### Searching crystals that contain nitrogen for a wanted estimated Vickers hardness

The aim is to find, among 12 crystals that contain nitrogen, a crystal whose estimated Vickers hardness is 7.06 GPa within 0.40 GPa. We calculate one candidate after another, using PBEsol in VASP.

The following table summarises what earlier calculations tell us about the bulk modulus of each candidate.

```
candidate   structure  bulk modulus (GPa)
GaN          P4_2/mnm              175.69
Al3AsPN          Imm2              101.72
Ga2PN           P-4m2              118.13
GaAl3N4            Pm              199.21
Ga2InN3          Imm2              167.20
Ga3AsPN          Imm2               97.24
AlIn5As3N3       P3m1               81.57
GeSn2N4           R3m              187.67
Ga6AsN5          P31m              154.46
AlIn2AsN2        Imm2              109.13
AlB3N4             Cm              308.28
AlGa2As2N       I-4m2               90.60
```

Within crystals that contain nitrogen, earlier results show the bulk moduli and estimated Vickers hardnesses mostly rising together, with a higher bulk modulus usually meaning a higher estimated Vickers hardness. This is what guides our choice. The first candidate is AlB3N4, and its estimated Vickers hardness comes out as 33.38 GPa. The result is above the target, so we pick a crystal with a lower bulk modulus. AlGa2As2N, at 90.60 GPa, gives 6.97 GPa. The value agrees with the target within the tolerance, and the search is complete after two runs.